This section looks for the strain along [100] under uniaxial stress at which the volume per atom of La4B2N5 (C2/m) comes to 14.680 Å³ (to within 0.010 Å³). The calculations use PBEsol in Quantum ESPRESSO 7.5. The choice of settings is limited to -1.6, -0.8, 0, +0.8 and +1.6 %, and no further values can be calculated.

We begin at -0.8 %, which gives 14.522 Å³. So far the result is too low. Given that stretching a crystal usually gives it more volume, the setting on the side indicated is 0 %, and it yields 14.574 Å³.

A linear estimate from the last two runs puts the target at roughly +1.63 %. We therefore run at +1.6 %, the closest available setting, and obtain 14.680 Å³. That is close enough to the target to count, and the search ends here.

All of the runs set out above are collected in the following table, in the order in which they were made.

| strain (%) | volume per atom (Å³) |
|---|---|
| -0.8 | 14.522 |
| 0 | 14.574 |
| 1.6 | 14.680 |